The question here is at which biaxial strain in the (001) plane the density of SrLuCuS3 (Cmcm) reaches 5.42 g/cm³, within 0.02 g/cm³. I answered it with r2SCAN calculations in VASP. Keep in mind that we can run it at -1.5, 0, +1.5 and +3 %, and at no other setting.

Starting at +3 %, the result was 5.30 g/cm³.

The value so far is too low. Since stretching a crystal usually lowers its density, the next setting belongs on the side that corrects this, so I tried +1.5 %, which gives 5.42 g/cm³. This result is close enough to 5.42 g/cm³, so no further runs are needed. The search took two runs in total.